### Fermi velocity of FeCo (CsCl type) as a function of biaxial strain in the (001) plane

The aim is to find the biaxial strain in the (001) plane at which the Fermi velocity of FeCo (CsCl type) reaches 3.872 ×10⁵ m/s, within 0.009 ×10⁵ m/s. Calculations with PBE in FLEUR MaX-R8.1 are used to answer this. Before these calculations, all structures had been relaxed using PBEsol. Calculations are available only at -3.6, -2.4, -1.2 and 0 %, so the question can be answered only for these settings.

The first run, at -3.6 %, gives 3.688 ×10⁵ m/s. Because the opening run at the extreme end of the range already produced a value below the target, the search could move in one direction only. At -2.4 % the result was 3.763 ×10⁵ m/s. According to a linear estimate from the last two runs, the target lies at about -0.7 %. A run at the nearest available setting, -1.2 %, gives 3.828 ×10⁵ m/s. The last two runs, joined by a straight line, point to roughly -0.4 %. Since 0 % is the nearest setting available, it is calculated next and gives 3.874 ×10⁵ m/s. In total four runs were needed, as this result falls within the tolerance.